Calculations with PBEsol in VASP 6.6.1 are used to identify the strain along [100] under uniaxial stress that brings the transverse strain of Al2CuAg (P4mm) to -1.1 %, within 0.1 %. The set of permitted settings comprises -3, -1.5, +1.5 and +3 % and nothing beyond these.

An initial calculation at -1.5 % yields 0.6 %. The result so far is too high. The relation that a crystal that is stretched in one direction usually shrinks across it determines the side on which the search continues, and the calculation at +3 % yields -1.1 %. The value falls within the accepted tolerance, which brings the search to an end after two runs.